Calculations with PET-MAD-S 1.6 in UPET are used to determine the biaxial strain in the (001) plane at which In2AsN (P-4m2) reaches a density of 6.260 g/cm³, allowing a deviation of 0.008 g/cm³. Calculations are available only at -3, -2, -1 and 0 %, so the answer can be given only in terms of these settings.

The first run, at 0 %, gives 6.209 g/cm³. The present value is too low. Given that stretching a crystal usually lowers its density, the appropriate step is towards -2 %, and the run at that setting returned 6.308 g/cm³. From a straight line through the last two results, the target should be reached at about -1.0 %, and the run at the nearest available setting, -1 %, yields 6.257 g/cm³. The result is thus within the tolerance, which concludes the search after three runs.